At which shear strain between [11-20] and [1-100] does the mean nearest-neighbour distance of TaC (WC type) come to 2.2564 Å, within 0.0006 Å? This was answered with r2SCAN calculations in the unnamed code. Runs were possible only at 0, +1.12, +2.25 and +3.38 %.

The first run, at 0 %, gave 2.2673 Å. Since the opening run sat at the edge of the available settings and came out too high, only one direction was left to search. +2.25 % followed and returned 2.2601 Å.

A straight line through the two latest runs gave about +3.4 % for the target, so the next run was at +3.38 %, the closest available. It gave 2.2563 Å. The result fell inside the tolerance, so no further runs were made. The search took three runs.